## Selecting among crystals of space group Fm-3m a crystal with a chosen maximum zone-centre phonon frequency without LO shift

In this example we ask which of 12 crystals of space group Fm-3m has a maximum zone-centre phonon frequency without LO shift of 155 cm⁻¹, within 10 cm⁻¹. The maximum zone-centre phonon frequency without LO shift is calculated for one candidate at a time, using r2SCAN in GPAW.

Before we begin, it is helpful to see the mean nearest-neighbour distance of each candidate. The values in the table come from earlier calculations.

| candidate | mean nearest-neighbour distance (Å) |
|---|---|
| Rb2SnCl6 | 2.699 |
| Rb2PtI6 | 2.997 |
| Cs2LiLaCl6 | 2.844 |
| Na3Bi | 3.295 |
| Cs2SnBr6 | 2.908 |
| Ca2FeH6 | 1.791 |
| Au3Pb | 2.986 |
| Au3Sn | 2.934 |
| Cs2LiYCl6 | 2.832 |
| YCd3 | 3.081 |
| Li3Sb | 2.841 |
| Cs2LiLuCl6 | 2.807 |

For crystals of space group Fm-3m, earlier results suggest a simple rule: where the mean nearest-neighbour distance is larger, the maximum zone-centre phonon frequency without LO shift is mostly lower. We let this rule guide the search. We begin with Ca2FeH6. Its maximum zone-centre phonon frequency without LO shift comes out as 1753 cm⁻¹. Since the value is too high, the next candidate should have a larger mean nearest-neighbour distance. We take YCd3 (3.081 Å) and find 159 cm⁻¹. This is the crystal we were looking for, and the search ends here after two runs.